### Which of the crystals of space group C2 that contain tellurium has the wanted Young's modulus

Among 11 crystals of space group C2 that contain tellurium, which one has a Young's modulus of 24.5 GPa to within 1.0 GPa? We calculate the Young's modulus with PET-OMat-S in UPET, taking one candidate at a time.

The following table gives the mean nearest-neighbour distance for each candidate. All values come from earlier calculations.

```
candidate       mean nearest-neighbour distance (Å)
AlIn3Cu2Au2Te8                                2.678
Zn4Hg2Te4SeS                                  2.594
Mg4Hg2Te4SeS                                  2.691
Mg2Cd2Te3Se                                   2.716
Cd2HgTeSeS                                    2.673
AlGa2In5Te8                                   2.826
Al2Cu2Te3S                                    2.427
Al3InCu2Au2Te8                                2.653
Al3InAg4Te8                                   2.707
CdHg5Te2Se2S2                                 2.691
K2Hg3Ge2Te8                                   2.778
```

Among crystals of space group C2 that contain tellurium, a larger mean nearest-neighbour distance mostly goes with a lower Young's modulus, as earlier results show. This tells us which candidates to try first.

For Mg4Hg2Te4SeS, the first candidate, the calculation yields 36.2 GPa.

This is too high, so the next candidate should have a larger mean nearest-neighbour distance. We take K2Hg3Ge2Te8, with a mean nearest-neighbour distance of 2.778 Å, and obtain 12.5 GPa.

A straight line through the last two results puts the target at a mean nearest-neighbour distance of about 2.734 Å. Of the candidates left, Mg2Cd2Te3Se comes nearest, at 2.716 Å, and it gives 34.9 GPa.

The search ends here without a match. Taken together, the results so far and the rule that guided the search place the wanted crystal at a mean nearest-neighbour distance between 2.716 Å and 2.778 Å. However, none of the candidates still untried falls in that interval. The nearest result came from Mg2Cd2Te3Se, with 34.9 GPa.